Which of 14 crystals of space group Imm2 that contain phosphorus has a minimum optical phonon frequency of 40 cm⁻¹, within 4 cm⁻¹, is determined with PET-OMat-S in UPET, the minimum optical phonon frequency being calculated for one candidate at a time. Earlier calculations give the following values of the bulk modulus for the candidates.

\begin{tabular}{lr}
\hline
candidate & bulk modulus (GPa) \\
\hline
Ga2InSbP2 & 56.57 \\
Al3SbAsP & 63.85 \\
TaNbMo2P4 & 196.63 \\
Ga7Sb4P3 & 54.49 \\
GaIn4Sb2P3 & 49.41 \\
In3As2P & 50.99 \\
Ga3SbAsP & 56.97 \\
Al3AsP2 & 77.04 \\
Ga3As2P & 63.80 \\
Al2GaSbP2 & 65.95 \\
B3SbAsP & 122.13 \\
GaInBP3 & 87.75 \\
In3SbAsP & 46.20 \\
Al2GaP2N & 99.75 \\
\hline
\end{tabular}

Among crystals of space group Imm2 that contain phosphorus, a higher minimum optical phonon frequency is mostly seen where the bulk modulus is higher, according to earlier results. This guides the selection. The search starts with Ga2InSbP2, giving 53 cm⁻¹. Since the target has been exceeded, In3SbAsP is chosen for its lower bulk modulus of 46.20 GPa, and it gives 41 cm⁻¹. With this result, the search is concluded. This crystal meets the target.